Among 9 crystals of space group Pa-3, the search looks for a longitudinal speed of sound of 5.4 km/s, allowing 0.1 km/s. Each candidate is calculated separately with PBE in GPAW. Each candidate has a mean nearest-neighbour distance from earlier calculations. These are listed below.

| candidate | mean nearest-neighbour distance (Å) |
|---|---|
| RuS2 | 2.27 |
| PtAs2 | 2.48 |
| RuTe2 | 2.67 |
| InAs | 2.65 |
| PdAs2 | 2.48 |
| SnO2 | 2.11 |
| AlAs | 2.44 |
| RuSe2 | 2.49 |
| GaAs | 2.46 |

Among crystals of space group Pa-3, a larger mean nearest-neighbour distance has mostly gone with a lower longitudinal speed of sound in earlier results. The search uses this as a guide. First, InAs is calculated. Result: 3.7 km/s. Below target, so the next candidate is AlAs, with a smaller mean nearest-neighbour distance of 2.44 Å. It gives 5.6 km/s. A straight line through the last two results puts the target at a mean nearest-neighbour distance of about 2.46 Å. Of the remaining candidates, GaAs comes nearest (2.46 Å) and gives 4.5 km/s. After three runs, the search stops without a result. The target was 5.4 km/s. The results and the search rule place the mean nearest-neighbour distance of the wanted crystal between 2.44 Å and 2.46 Å, and none of the remaining candidates has a mean nearest-neighbour distance in this interval. The nearest value came from AlAs, at 5.6 km/s.